### Search among films with (11-20) faces for a crystal with a prescribed ionisation energy

The search concerned 8 films with (11-20) faces. An ionisation energy of 4.44 eV, with a tolerance of 0.10 eV, was to be found, and the candidates were calculated one at a time at the PBEsol level with Quantum ESPRESSO. All structures had been relaxed previously, using PBE. From earlier calculations, the following values of band gap are available for the candidates.

| candidate | crystal structure | film | band gap (eV) |
|---|---|---|---|
| ScAgS2(11-20) | R3m | 7.5 Å | 1.75 |
| Sr4HN2F(11-20) | – | 8 Å, H at the surface | 0.98 |
| SiGe(11-20) | wurtzite | 11.9 Å, H-capped | 1.09 |
| AlBAs2(11-20) | – | 9 Å, As at the surface | 0.39 |
| BaSrF4(11-20) | R-3m | 4.3 Å | 5.82 |
| TiSiC2(11-20) | R3m | 9.6 Å | 0.74 |
| PbSb2O6(11-20) | P-31m | 10.8 Å | 2.30 |
| Y2O3(11-20) | P-3m1 | 7.3 Å | 2.79 |

Since, for films with (11-20) faces, a larger band gap has mostly been accompanied by a higher ionisation energy in earlier results, candidates are chosen with this in view.

A first calculation for BaSrF4(11-20) gave 6.92 eV.

Since the last result was too high, a candidate with a smaller band gap was taken. For Y2O3(11-20) (2.79 eV), 4.43 eV was obtained.

This crystal meets the tolerance and is recorded as the result of the search, which required two runs.